# Search among crystals of space group P-3m1 for a given degree of spin polarisation near the Fermi level

Target: a degree of spin polarisation near the Fermi level of 76.20 %, within 3.00 %, among 9 crystals of space group P-3m1. Candidates are run one by one with r2SCAN in GPAW.

Candidates and their volume per atom, known from earlier calculations:

| candidate | volume per atom (Å³) |
|---|---|
| Fe3Co2Ni | 11.5 |
| Fe3Co2Pt | 12.5 |
| HfCrN2 | 10.6 |
| K2IrF6 | 14.5 |
| Ti2CrN3 | 9.3 |
| Co5Pd | 11.7 |
| MnCdTe2 | 26.7 |
| Nb2CrCN2 | 10.4 |
| Al3Co | 14.0 |

Earlier results show a pattern for crystals of space group P-3m1. Those with a larger volume per atom mostly also have a higher degree of spin polarisation near the Fermi level, which guides the next pick.

First: MnCdTe2, with a degree of spin polarisation near the Fermi level of 89.58 %.

Too high, so next is K2IrF6, with its smaller volume per atom (14.5 Å³). It comes out at 99.99 %.

K2IrF6 goes the wrong way despite its volume per atom. Other factors count too, and the search continues. To bring the result down, Fe3Co2Ni was tried, having a smaller volume per atom of 11.5 Å³. It gives 75.94 %.

This is the crystal the search was for, and no further candidate is checked.